### Searching over pressure for a target change in volume per atom in AlBAs2 (R3m)

I looked for the pressure at which AlBAs2 (R3m) has a change in volume per atom of -5.172 %, allowing 0.500 % either way, and used PBE+D3(BJ) in Quantum ESPRESSO 7.5 for every run. The settings are limited to 5, 10, 15 and 20 GPa, so any run has to use one of them.

The first run, at 20 GPa, gave -15.301 %. The first run, made at the limit of the available settings, produced a value that was too low. All remaining candidates therefore lay on one side of it, and of these I took 10 GPa, which gave -9.038 %.

Drawing a straight line through the last two results, I expected the target near 3.8 GPa. The closest setting I could use was 5 GPa, which gave -5.063 %. Since this lies within the tolerance, no further runs were needed. The search took three runs in total.

All runs mentioned so far are listed below in the order in which they were run.

```
pressure (GPa),change in volume (%)
20,-15.301
10,-9.038
5,-5.063
```